We look for the biaxial strain in the (0001) plane at which Al3P2N (P3m1) has a volume per atom of 16.9 Å³. A deviation of up to 0.1 Å³ is accepted. The calculations use LDA in GPAW 26.7.0. Calculations are available only at -3, -1.5, 0, +1.5 and +3 %.

The first setting tried is +3 %. The calculation gives 17.3 Å³. The last value was too high. It is known that stretching a crystal usually gives it more volume. We therefore try 0 %. With this setting the result is 16.5 Å³.

A straight line through the two latest runs suggests about +1.5 %. The run is made at +1.5 %, the closest available setting. It gives 16.9 Å³. This is within the tolerance of the target. The search stops here.